Calculations with vdW-DF-C09, run in SIESTA, are used here to find the biaxial strain in the (0001) plane that brings the minimum direct gap of Zr3Si3N8 (R3) to 2.452 eV within 0.008 eV. The structures themselves come from an earlier relaxation with PBEsol. Not every setting is open to calculation. Runs can be carried out at -2.4, -1.2, 0, +1.2 and +2.4 % only.

The search opens at +2.4 %, with a result of 2.340 eV. With the first run at a limit of the range and its value too low, the remaining candidates all lie on one side. Trying +1.2 % next gives 2.353 eV. The last step went the right way but not far enough, so the next run goes further, to 0 %. It gives 2.397 eV. A straight line through the last two runs reaches the target at about −1.5 %. The nearest available setting is −1.2 %, which gives 2.447 eV. This lands close enough to the target of 2.452 eV, and the search stops there.